Aim: find the biaxial strain in the (10-10) plane at which C (P6_3/mmc) has a band gap of 3.14 eV, within 0.03 eV. Method: rSCAN, run in GPAW. Before these calculations, each structure was relaxed using PBE. The available settings are -4.5, -3, -1.5 and 0 %, and no others.

The search begins at 0 %, which gives 3.64 eV. Since the first run sat at the edge of the available settings and its value was too high, the remaining settings all lie on one side. Of these, -3 % is tried next and gives 3.30 eV.

A straight line through the last two runs reaches the target at about -4.4 %. The nearest available setting, -4.5 %, gives 3.12 eV. That meets the target of 3.14 eV within the tolerance, so no further runs are needed.